**A target Young's modulus among crystals of space group R3m**

For 11 crystals of space group R3m, PET-OMat-S calculations in UPET 0.3.1 determine the Young's modulus one crystal at a time until one matches 82.0 GPa within 4.0 GPa. The following table lists the mean nearest-neighbour distance for each candidate, taken from earlier calculations.

```
candidate,mean nearest-neighbour distance (Å)
MgCd4Te4Se,2.80
Mg2TeSe,2.65
Zn4CdSe3S2,2.43
HfMoSiC,2.30
AlCdSbS,2.48
Ti2Al3PtRu4,2.59
Mn2CdPdSb2,2.71
Zn7Te5Se2,2.59
Al4Sb3As,2.61
Si8GeC,2.23
Ga4InAs5,2.51
```

Earlier results for crystals of space group R3m show that those with a larger mean nearest-neighbour distance mostly have a lower Young's modulus. This guides the choice among the candidates.

We start with Mg2TeSe, whose Young's modulus comes out as 35.5 GPa. That is too low, so the next candidate has a smaller mean nearest-neighbour distance: Ga4InAs5, at 2.51 Å. It gives 82.8 GPa. The result falls within the tolerance of the target, so this crystal is the one sought, found after two runs.